The question is which of 15 crystals that contain cadmium reaches a band gap of 1.166 eV to within 0.100 eV. Candidates are calculated one after another with r2SCAN in VASP 6.6.1. Geometries were taken from a prior relaxation with PBE. Known mean atomic mass of the candidates:

| candidate | mean atomic mass (u) |
|---|---|
| In2CdSe4 (I-4) | 93.99 |
| MgCdC2O6 (R-3) | 25.67 |
| ZnCd2 (I4/mmm) | 96.73 |
| MnCd2Rh (Heusler) | 95.67 |
| BaCd2As2 (P-3m1) | 102.40 |
| NbVZnCdO7 (P1) | 39.42 |
| MgCd3O4 (Pm-3m) | 53.19 |
| MgCdPb2O6 (R3) | 64.71 |
| Cd3CoS4 (Amm2) | 65.55 |
| Zn3CdSe4 (P-43m) | 78.05 |
| Zn2CdS3 (Cmc2_1) | 56.56 |
| CdNiO2 (R-3m) | 50.78 |
| Cd3CoAgPt3 (P4mm) | 136.16 |
| Mg2CdHgSe4 (Pmm2) | 84.69 |
| InCdS2Br (C2/m) | 74.25 |

For crystals that contain cadmium, previous results show that the band gap is mostly smaller where the mean atomic mass is higher. The next candidate is chosen with this in mind. The search starts with ZnCd2, which gives 0.000 eV. Too low. Moving to a lower mean atomic mass, the search takes Cd3CoS4, whose mean atomic mass is 65.55 u, and obtains 1.222 eV. The crystal sought has thus been found, and the search is complete.